At which strain along [100] under uniaxial stress does the transverse strain of IrWO4 (I4_1md) reach -0.17 %, within 0.03 %? We answer this with r2SCAN calculations in VASP 6.6.1. The setting must come from the list -1.6, -0.8, +0.8 and +1.6 %, as these are the only values at which a run is possible.

The search opens with a run at +1.6 %. It yields -0.33 %. The value so far is too low. Since a crystal that is stretched in one direction usually shrinks across it, the next run moves to -0.8 %, which gives 0.16 %.

A straight line through the last two runs reaches the target at about +0.82 %. The nearest available setting is +0.8 %, and it gives -0.16 %. The result is close enough to the target of -0.17 %, so no further run is needed.